## Finding a crystal with a chosen volume per atom among crystals of space group P-6m2

Using the unnamed code with PBE, we calculate the volume per atom of one candidate at a time until one of the 8 crystals of space group P-6m2 comes within 0.40 Å³ of 12.51 Å³. The mean atomic mass of all candidates is known beforehand and is given in the table.

| candidate | mean atomic mass (u) |
|---|---|
| In | 114.8 |
| Cd | 112.4 |
| ZnBe4Se | 30.1 |
| Ta4O | 148.0 |
| Ti2SeS | 51.7 |
| Be7Te | 23.8 |
| Zn2SnO | 66.4 |
| FePt2 | 148.7 |

For crystals of space group P-6m2, earlier results give a useful rule: the mean atomic mass and the volume per atom mostly rise together, so a higher mean atomic mass points to a larger volume per atom. We let this guide the search.

1. We begin with Ti2SeS, which gives 16.02 Å³.
2. To bring the result down, we pick a crystal with a lower mean atomic mass, namely Be7Te at 23.8 u. The calculation gives 11.46 Å³.
3. The linear estimate gives a mean atomic mass of about 30.2 u. The nearest candidate left is ZnBe4Se, whose mean atomic mass is 30.1 u, and its result is 13.61 Å³.

After three runs, the search ends without a match. The results so far, together with the rule that guided the search, place the wanted crystal at a mean atomic mass between 23.8 u and 30.1 u, but none of the untried candidates falls in that range. The closest result was that of Be7Te, at 11.46 Å³.